Target: a density of 7.349 g/cm³ for ZrO2 (P4_2/nmc), within 0.060 g/cm³. Setting varied: share of Zr replaced by Sn. Method: HSE06 in the unnamed code. Values are available at 0, 25, 50, 75 and 100 %. Other settings have no entries.

We start at 0 %. This gives 6.111 g/cm³.

The first result, from an end setting, was too low. Settings on one side are all that is left. We try 50 % next. The result is 6.674 g/cm³.

This is closer, but not close enough. We go further, to 75 %. The result is 7.003 g/cm³.

The direction is right, but the step was too small. A run at 100 % gives 7.342 g/cm³.

This is within the tolerance. The search ends here.